## Searching crystals that contain germanium for a chosen minimum direct gap

Among 10 crystals that contain germanium, one was sought with a minimum direct gap of 4.174 eV, within 0.200 eV. The LAK calculations, run in VASP, took one candidate at a time. Before these calculations, the crystal structures had been relaxed with PBEsol.

The mean atomic mass was already known for every candidate, as the table below lists.

| candidate | structure | mean atomic mass (u) |
|---|---|---|
| HfGeO4 | I-4m2 | 52.5 |
| SrGe2PbO6 | P4/mmm | 53.6 |
| Si3Ge3PbC | Cm | 65.2 |
| Si5Ge6Sn | C2 | 57.9 |
| Ti5Pt5Si2Ge3 | R3m | 99.3 |
| SiGeO4 | P-42_1m | 27.5 |
| SiGe2 | P3m1 | 57.8 |
| HfSiGe2 | R3m | 88.0 |
| Sc4GeO8 | C2/m | 29.3 |
| Ge2SnS3 | P3m1 | 60.0 |

Previous calculations on crystals that contain germanium had shown a tendency for the minimum direct gap to be smaller when the mean atomic mass was higher. That tendency guided which candidate came next.

The search began with SrGe2PbO6, which gave 1.079 eV. The result fell short, so a crystal with a lower mean atomic mass came next. SiGeO4, at 27.5 u, gave 4.094 eV. This was the crystal in question, since its value lay within the tolerance of the target.